### Finding the biaxial strain in the (001) plane that gives CsSrBr3 (Pnma) a target minimum direct gap

Using PBE in VASP, we looked for the biaxial strain in the (001) plane at which the minimum direct gap of CsSrBr3 (Pnma) equals 4.370 eV to within 0.009 eV. Runs are only possible at the following settings: 0, +1, +2 and +3 %.

A first run at 0 % comes out at 4.542 eV. The first run used the setting at the very end of the range, and its result came out too high. That leaves only the settings on one side of it, so the next run used +2 %, which gave 4.453 eV.

From a straight line through the previous two points, the target should lie at roughly +3.9 %. Running at the nearest setting, +3 %, gives 4.370 eV. The result is within the tolerance, which completes the search after three runs.

Here is the full list of runs from this page, kept in the order we ran them.

```
strain (%)  minimum direct gap (eV)
0                             4.542
2                             4.453
3                             4.370
```